### Targeting a given density within crystals of space group R3m

Among 12 crystals of space group R3m, a crystal with a density of 6.592 g/cm³, within 0.200 g/cm³, was sought. The density was calculated for one candidate at a time with PBEsol in VASP 6.6.1. The candidates and their known values of mean atomic mass are given in the table below.

| candidate | mean atomic mass (u) |
|---|---|
| GaInAs2 | 83.6 |
| Ga8Sb3P5 | 67.4 |
| C3N4 | 13.2 |
| InSb3 | 120.0 |
| NaI | 74.9 |
| SbAs | 98.3 |
| ZnCdTe2 | 108.2 |
| Si7Ge | 33.7 |
| BAs | 42.9 |
| CSO | 20.0 |
| CsGeBr3 | 89.1 |
| HfO2 | 70.2 |

Among crystals of space group R3m, a higher mean atomic mass has mostly gone with a higher density in earlier results, and the selection was made accordingly.

1. First, CSO was calculated. The result is 1.476 g/cm³.
2. The result is too low. The next candidate, SbAs, has a higher mean atomic mass (98.3 u) and gives 6.527 g/cm³.

This crystal meets the criterion, and the search stops here.